This search looks for the biaxial strain in the (111) plane at which BaTiO3 (cubic perovskite) reaches a volume per atom of 12.792 Å³, within 0.040 Å³. I ran the calculations with PBE in GPAW 26.7.0. Calculations can be carried out at -3, -2, -1 and 0 % and at no other setting.

Starting point: 0 %, result 13.084 Å³. So far the result is too high. It is known that stretching a crystal usually gives it more volume. On that basis I continued with -2 %, which gave 12.703 Å³.

The target lies between the results at -2 % and 0 %, so I ran -1 % next. It gave 12.892 Å³. I found no setting that gives 12.792 Å³ within the tolerance. The settings -2 % and -1 % are adjacent, and their results lie on either side of the target without reaching it. Of the two, -2 % comes closest with 12.703 Å³. Interpolating linearly, the target would be reached at about -1.5 %.

Below I list the complete set of runs described so far, ordered as they were made.

```
strain (%),volume per atom (Å³)
0,13.084
-2,12.703
-1,12.892
```